Runs with SevenNet-l3i5 in SevenNet are used to find the pressure at which VN (P4/nmm) reaches a lattice parameter a of 2.8651 Å. A deviation of up to 0.0010 Å is accepted. Calculations are available only at 0, 2, 4 and 8 GPa.

A first calculation at 4 GPa yields 2.8767 Å.
A result that is too high calls for a change of setting. The change is chosen because pressure usually shortens the lattice parameters. 8 GPa is taken next. It yields 2.8651 Å.
The tolerance is met. The search took two runs in total.